Target: a mean nearest-neighbour distance of 2.8651 Å for BiSbSe3 (single layer), within 0.0020 Å. To get there, the biaxial strain in its plane is changed and each run is calculated in VASP with PBE. Runs can be done only at -2, -1, 0, +1 and +2 %.

Run 1, at 0 %, yields 2.8836 Å. Current value too high. As stretching a crystal usually moves its atoms apart, -1 % is the setting to try now. It gives 2.8742 Å.

A straight line through the last two runs reaches the target at about -2.0 %. The nearest available setting is -2 %, which gives 2.8653 Å. Target reached, and the search ends after three runs.